Calculations with GLLB-SC in GPAW, one candidate at a time, are used to find which of 11 crystals that contain sulfur has a minimum direct gap of 1.312 eV, within 0.080 eV. These calculations start from structures that had already been relaxed with PBEsol.

To guide the search, we use the mean atomic mass of each candidate, which is already available:

```json
[
  {"candidate": "Cu2ZnSnS4", "structure": "I-4", "mean atomic mass (u)": 54.93},
  {"candidate": "Mg2Zn2Se3S", "structure": "P3m1", "mean atomic mass (u)": 56.04},
  {"candidate": "BaCuSF", "structure": "P4/nmm", "mean atomic mass (u)": 62.98},
  {"candidate": "Cd3HgSeS3", "structure": "Pm", "mean atomic mass (u)": 89.12},
  {"candidate": "Cd2HgSeS2", "structure": "I-4m2", "mean atomic mass (u)": 94.75},
  {"candidate": "Zn6TeSeS4", "structure": "R3", "mean atomic mass (u)": 60.59},
  {"candidate": "GaInBi2S6", "structure": "P-6m2", "mean atomic mass (u)": 79.49},
  {"candidate": "ZrS2", "structure": "P4_2/nmc", "mean atomic mass (u)": 51.78},
  {"candidate": "K2S", "structure": "P6_3/mmc", "mean atomic mass (u)": 36.75},
  {"candidate": "Cd3HgSeS3", "structure": "P3m1", "mean atomic mass (u)": 89.12},
  {"candidate": "MgHgSnSe2S2", "structure": "C2", "mean atomic mass (u)": 80.81}
]
```

Since earlier results for crystals that contain sulfur show the minimum direct gap mostly falling as the mean atomic mass rises, we choose candidates with this in mind.

Starting with Mg2Zn2Se3S, we find a minimum direct gap of 3.273 eV. The result is above the target. The next candidate should have a higher mean atomic mass, so we take MgHgSnSe2S2 (80.81 u) and obtain 2.522 eV. Too high. We therefore choose Cd2HgSeS2, whose mean atomic mass is higher (94.75 u), and find 1.181 eV. Since the value is too low, we look for a lower mean atomic mass. Cd3HgSeS3 (Pm), at 89.12 u, gives 1.310 eV. That matches the target of 1.312 eV, and the search is complete.